**Setting the change in volume per atom of AlGaIn2O6 (R3) by way of the pressure**

We look for the pressure that brings the change in volume per atom of AlGaIn2O6 (R3) to −2.7 % (tolerance 0.2 %), calculating with r2SCAN in the unnamed plane-wave code. Calculations can be done at 2.5, 5, 7.5 and 10 GPa and at no other setting.

A first run at 2.5 GPa comes out at −1.3 %. Too high on the first run, at the edge of the range. Only one direction is left to search. With 7.5 GPa, the result is −3.7 %. Going by a straight line through the last two results, the target should be near 5.4 GPa. At 5 GPa, the nearest setting, we get −2.6 %. Close enough to the target of −2.7 %. The search ends after three runs.